### Candidates for a given band gap among crystals that contain magnesium

Among 15 crystals that contain magnesium, a crystal with a band gap of 3.0 eV, within 0.1 eV, is sought. Candidates are calculated one after the other with r2SCAN in VASP 6.6.1. Prior to these calculations, all structures were relaxed with PBEsol.

For all candidates, the mean atomic mass is known in advance. The values are given in the following table.

```
candidate,structure,mean atomic mass (u)
Mg2Zn3Se2S3,R3m,49.89
MgZnCdO3,Cm,41.68
MgCu,P4mm,43.93
Mg2Au3,P-3m1,127.90
MgAlGaO4,R3m,26.43
MgNiP,half-Heusler,37.99
MgCd4Te3Se2,I-4m2,101.47
MgCd4Te3Se2,Imm2,101.47
Mg2HfSnO6,P4/mmm,44.18
Mg4As2S,P3m1,39.87
MgZnSi2O6,R3,24.18
Mg8Hg4TeSe4S7,P3m1,69.36
Mg5Zn3O8,I4/mmm,27.85
MgZn7O8,Pm,38.12
MgCd2Se3,I-4m2,81.01
```

The selection is guided by a trend seen in earlier results for crystals that contain magnesium: where the mean atomic mass is higher, the band gap is mostly smaller. A first calculation was made for Mg2HfSnO6, giving 1.5 eV. The value is too low. The search moves to a lower mean atomic mass. For MgAlGaO4, with 26.43 u, the result is 3.6 eV. The linear estimate based on the last two results is a mean atomic mass of about 31.50 u. Since Mg5Zn3O8, with 27.85 u, comes nearest among the remaining candidates, it was chosen, and 2.7 eV was found. At this stage the search is considered complete, with no crystal found. The results so far, read together with the search rule, point to a mean atomic mass between 26.43 u and 27.85 u. No untried candidate is located in that range. Of all the results, the one for Mg5Zn3O8 came closest, at 2.7 eV. The total effort amounted to three runs.